# Finding the biaxial strain in the (001) plane at which BaCu2S2 (I4/mmm) reaches a target volume per atom

The volume per atom of BaCu2S2 (I4/mmm) depends on the biaxial strain in the (001) plane. Runs with AM05 in SIESTA 5.4.2 are used to find where it comes to 19.215 Å³, within 0.030 Å³. Runs can only be done at 0, +1, +2 and +3 %. Nothing in between is available.

We start at 0 % and obtain 18.592 Å³. The value so far is too low. Since stretching a crystal usually gives it more volume, the next run moves to +1 %, which gives 18.806 Å³. From a linear estimate through the last two points, the target lies near +2.9 %. The closest available setting, +3 %, yields 19.236 Å³. That is close enough to the target of 19.215 Å³, so the search stops here after three runs.